At what strain along [010] under uniaxial stress does B3PN2 (Cm) reach a band gap of 0.459 eV, within 0.040 eV? I addressed this with a series of PBEsol calculations in VASP. Calculations can be carried out only at the following settings: -2.4, -1.2, 0, +1.2 and +2.4 %.

My first run used 0 % and gave a value of 1.006 eV. The result is too high, but one point cannot show the direction of change, so I added a run at +1.2 %. This gave 1.167 eV. This step went the wrong way, so the next run used -2.4 %, on the opposite side. It gave 0.477 eV. The result agrees with the target within the tolerance, and the search was complete after three runs.